The aim is to find the share of Zn replaced by Cd at which MgZn3O4 (Pm) has a lattice parameter b of 3.3353 Å, to within 0.0100 Å. I use WC in SIESTA 5.4.2. Available settings: 0, 33.3, 66.7 and 100 %. Calculations at other settings are not possible.

At 100 %, the result is 3.5271 Å.

My first run used the setting at one end of the range, and its result came out too high. That leaves only settings on one side, so I ran 33.3 % next, which gives 3.3313 Å.

This meets the target within the tolerance, which ends the search after two runs.

Exactly 3.3353 Å would lie at roughly 34.7 %, interpolating between runs.